Search among crystals that contain tin for a set minimum direct gap

Which of these 10 crystals that contain tin has a minimum direct gap of 4.9 eV, within 0.2 eV? We calculate the minimum direct gap one candidate at a time, using LAK in VASP. Structures were not relaxed in these runs. They had been relaxed earlier with PBEsol.

The mean atomic mass of each candidate is already known:

```
candidate         mean atomic mass (u)
Si5Ge6Sn (C2)                     57.9
SrSnS2 (Pmm2)                     67.6
SnO2 (P4_2/mnm)                   50.2
Si2Sn (P-3m1)                     58.3
SnSiO4 (C2)                       35.1
Si3SnO8 (Immm)                    27.6
Sr2ZrSnO6 (P4/m)                  48.1
Ru4Si3Sn (R3)                     75.9
Ge2SnS3 (P3m1)                    60.0
Si3SnO8 (Cmmm)                    27.6
```

Guide for the choice: among crystals that contain tin, a higher mean atomic mass has mostly come with a smaller minimum direct gap in earlier results.

Run 1 is SnO2. The minimum direct gap comes out at 2.1 eV. Too low. We choose Si3SnO8 (Immm), with a lower mean atomic mass of 27.6 u. It gives 4.7 eV. This crystal fits the target 4.9 eV. The search ends here, after two runs.